Here we're looking for the biaxial strain in the (110) plane that gives In3SbP2 (I-4m2) a mean nearest-neighbour distance of 2.6472 Å, within 0.0006 Å. The calculations are done with PBE in the unnamed code. We can only run it at -1.5, -1, -0.5 and 0 %, so those are the settings to pick from.

Starting at 0 %, we get 2.6506 Å. We know that stretching a crystal usually moves its atoms apart. With the current value too high, the sensible next step is -1 %, and that gives 2.6429 Å. The linear estimate from the last two runs puts the target at about -0.44 %. At -0.5 %, the nearest option, we get 2.6470 Å. This result meets the target within the tolerance, and with three runs made, we're finished.